Using r2SCAN in the unnamed code, I looked for the pressure at which the volume per atom of SnAs (rock salt) equals 22.851 Å³ to within 0.060 Å³. I could only run the calculations at 0, 1.5, 3 and 4.5 GPa, so the answer has to come from those settings.

The first calculation, at 0 GPa, comes out at 23.767 Å³.

So far the value was too high. It is well established that pressure lowers the volume per atom, so the next setting to try was 1.5 GPa, and it gave 23.300 Å³.

The linear estimate from the last two runs is about 2.9 GPa. The nearest setting I can use is 3 GPa, which gives 22.880 Å³.

That result lies within the tolerance, so three runs were all it took.

For completeness, here are all the runs described above, in the order I made them.

```
pressure (GPa)  volume per atom (Å³)
0                             23.767
1.5                           23.300
3                             22.880
```